Screening aluminium-doped crystals that contain germanium for a target substitution energy

Using PET-OMat-S in UPET, I went through 9 aluminium-doped crystals that contain germanium one at a time to find one with a substitution energy of 0.21 eV, allowing 0.05 eV.

The table below lists the change in volume per atom of each candidate, taken from earlier calculations.

```
candidate,crystal structure,defect,change in volume (%)
CdGeAs2,I-42d,"Al-doped, cell of 40 atoms",-0.329
WSiGe,P4/mmm,"Al-doped, cell of 24 atoms",-0.162
Si5Ge2Sn,P3m1,"Al-doped, cell of 32 atoms",0.319
ZrTiSi2Ge2,C2,"Al-doped, cell of 36 atoms",0.481
Ti4Si3Ge,Fmmm,"Al-doped, cell of 32 atoms",-0.415
Si8Ge3Sn,P3m1,"Al-doped, cell of 36 atoms",0.809
Si3Ge4Sn,P-43m,"Al-doped, cell of 32 atoms",-1.246
CdGeP2,R3m,"Al-doped, cell of 28 atoms",-0.805
GeSnO4,Cmmm,"Al-doped, cell of 24 atoms",-0.171
```

Among aluminium-doped crystals that contain germanium, earlier results showed change in volume per atom and substitution energy mostly rising together: a larger change in volume per atom usually meant a higher substitution energy. This guided the choice. The search began with Al-doped Ti4Si3Ge, for which I got 0.04 eV. The result fell short, so the next pick was Al-doped CdGeAs2, which has a larger change in volume per atom (-0.329 %). That gave -0.76 eV. The step to Al-doped CdGeAs2 led away from the target, against expectation, so the change in volume per atom did not tell the whole story. The search continued. Since the value was too low, I went for Al-doped ZrTiSi2Ge2, with a larger change in volume per atom of 0.481 %. It came out at 0.24 eV. That matched the target of 0.21 eV within the tolerance, which made this crystal the answer.